# Searching crystals of space group I-4m2 for a target elastic constant C11

Which of 10 crystals of space group I-4m2 has an elastic constant C11 of 118.22 GPa, within 6.00 GPa? To find out, we calculate the elastic constant C11 with PET-OMat-S in UPET 0.3.1 for one candidate after another. Earlier calculations provide the mean nearest-neighbour distance for all candidates. They are collected here.

```
candidate  mean nearest-neighbour distance (Å)
Si2SnC3                                   1.96
Al3AsP2                                   2.41
GaIn5Pt3                                  2.76
Cs2RbGa9                                  2.87
YCoIrSi2                                  2.50
Al2InP2N                                  2.22
NbAlAgRu                                  2.71
Li2NiCuO4                                 1.96
Mg4CdO5                                   2.02
CdCu2O3                                   2.02
```

In earlier results for crystals of space group I-4m2, the elastic constant C11 was mostly lower when the mean nearest-neighbour distance was larger. The next candidate is chosen with this in mind.

First we calculate Al2InP2N, which gives 164.29 GPa. The value is too high, which points to a larger mean nearest-neighbour distance. The next choice, Al3AsP2 at 2.41 Å, yields 144.66 GPa. The last two results, joined by a straight line, suggest a mean nearest-neighbour distance of about 2.67 Å. Among those left, NbAlAgRu (2.71 Å) is closest. The result is 171.14 GPa. NbAlAgRu moves the result away from the target, against what its mean nearest-neighbour distance would suggest. The search continues with this in mind. Since the result exceeds the target, the next choice is Cs2RbGa9, whose mean nearest-neighbour distance of 2.87 Å is larger. It yields 59.81 GPa. A straight line through the two latest results meets the target at a mean nearest-neighbour distance of about 2.79 Å, so the next candidate is GaIn5Pt3, at 2.76 Å. It yields 121.22 GPa. This crystal meets the target of 118.22 GPa, and the search stops after five runs.